Which of the 11 crystals that contain oxygen has a shear modulus within 2.0 GPa of 17.1 GPa? I calculated the candidates in turn with PBEsol, using the unnamed code. Earlier calculations provide the formation energy for every candidate, as shown in the following table.

```
candidate           formation energy (eV/atom)
Y2TaNbO8 (C2)                          −3.2943
NaLiAl2O4 (C222_1)                     −2.6526
PdIrO2 (R-3m)                          −0.3756
Ba8As4H2O (I4/mmm)                     −1.2024
LaTaO4 (P2/c)                          −3.2983
W2MoO9 (Cmmm)                          −2.0850
GaCuC2O6 (R-3)                         −1.3156
Ge3Se4O2 (P1)                          −0.5884
CaMg5GeSnO2 (Amm2)                     −1.1879
ScGaO3 (R-3c)                          −2.6459
LaWO4 (Cmmm)                           −2.5374
```

The choice of the next candidate is guided by earlier results for crystals that contain oxygen, in which a higher formation energy mostly coincided with a lower shear modulus.

The first candidate is LaTaO4, with a calculated shear modulus of 62.7 GPa. That is too high, so the next candidate should have a higher formation energy: GaCuC2O6, at −1.3156 eV/atom. It gave 25.8 GPa. A linear estimate from the last two points places the target near a formation energy of −0.8481 eV/atom. The closest remaining candidate is Ge3Se4O2, at −0.5884 eV/atom, which yielded 18.1 GPa. This crystal is therefore the one that was sought.